## Finding the pressure at which H15C14SO (P-1) has a given band gap

The task is to find the pressure at which H15C14SO (P-1) has a band gap of 0.68 eV. A deviation of 0.01 eV is allowed. Each run is a calculation with SCAN, done in VASP 6.6.1. The structures used here come from an earlier relaxation with r2SCAN+D3(BJ). The allowed settings are 0, 1, 2 and 4 GPa. We cannot run a calculation at any other setting.

First, a run at 0 GPa. This gives 0.78 eV. Since the first run sits at the end of the range and gives a value that is too high, only one direction is open. We try 1 GPa. This gives 0.68 eV. This value is close enough to the target of 0.68 eV. The search stops here.